## Screening crystals of four elements for a target mean nearest-neighbour distance

This search goes through 12 crystals of four elements to find one with a mean nearest-neighbour distance of 2.6623 Å within 0.0300 Å. The calculations use RPBE in VASP, one crystal at a time. The mean atomic mass of each candidate is already known and is listed in the following table.

| candidate | structure | mean atomic mass (u) |
|---|---|---|
| ScAl2BiO6 | I-42m | 40.4 |
| YScAl2N4 | R3m | 30.5 |
| ZrHfCrN3 | P3m1 | 60.6 |
| ZrHfGe2O8 | I-4m2 | 45.2 |
| Sr2CuWS6 | Fm-3m | 61.5 |
| Sr2CuWSe6 | Fm-3m | 89.6 |
| TiAl2PbO6 | I-42m | 40.5 |
| AlBSbP | P3m1 | 47.6 |
| Nb3Mo2CN4 | Amm2 | 53.9 |
| SrTiAl2O6 | I-42m | 28.5 |
| TiVWGe6 | P2 | 79.8 |
| AlGaAsN | P-6m2 | 46.4 |

For crystals of four elements, previous results indicate that the mean nearest-neighbour distance is mostly larger where the mean atomic mass is higher. This trend is used to choose candidates.

The first candidate is ScAl2BiO6, and its mean nearest-neighbour distance comes out as 1.9968 Å.

That is below the target, so we choose TiVWGe6, whose mean atomic mass of 79.8 u is higher. It gives 2.6486 Å.

Since this is within the tolerance of the target, no further crystals need to be examined.